A numerical search through crystals that contain tin for a wanted maximum zone-centre phonon frequency without LO shift

Which of 10 crystals that contain tin has a maximum zone-centre phonon frequency without LO shift of 318.92 cm⁻¹, within 20.00 cm⁻¹? I calculate the maximum zone-centre phonon frequency without LO shift candidate by candidate with MACE-MPA-0+D3(BJ) in MACE 0.3.16.

For every candidate I already have the mean atomic mass:

```
candidate,structure,mean atomic mass (u)
MgSn3O4,I4mm,55.55
Si5SnC6,P3m1,27.60
ZrSnSe2S2,Pm,72.00
HfSi2SnO8,P3m1,40.11
HfGe2SnO8,Cmm2,47.54
Mg4SiSnO8,F-43m,26.57
Sn3As4,P-43m,93.69
Ce3SnO8,C2/m,55.59
Na2ZnSnO4,C222_1,36.76
ZnSn3O4,Amm2,60.69
```

Guide for the search: among crystals that contain tin, earlier results show that a higher mean atomic mass mostly comes with a lower maximum zone-centre phonon frequency without LO shift.

I start with ZnSn3O4. Its maximum zone-centre phonon frequency without LO shift comes out as 494.55 cm⁻¹. The last value is too high. I continue with ZrSnSe2S2, whose mean atomic mass of 72.00 u is higher, and get 305.24 cm⁻¹. The result is close enough to 318.92 cm⁻¹, so this crystal is my answer.